For ZrCrCN (R3m), the biaxial strain in the (0001) plane is sought at which the volume per atom comes to 10.35 Å³ within 0.01 Å³. The runs use PBEsol in Quantum ESPRESSO. Calculations are available only at the following settings: -1.5, -1, -0.5 and 0 %.

The first run, at 0 %, gives 10.39 Å³. Because stretching a crystal usually gives it more volume and the value so far is too high, -1 % is the setting to try next. It gives 10.25 Å³. By a linear estimate, the target lies at about -0.29 %. The next run uses the nearest available setting, -0.5 %, and gives 10.32 Å³. The target of 10.35 Å³ falls between the results for -0.5 % and 0 %, which are neighbours among the available settings. Neither result is within the tolerance, so the search ends without a match. The nearest value, 10.32 Å³, comes from -0.5 %, and linear interpolation places the target at about -0.29 %.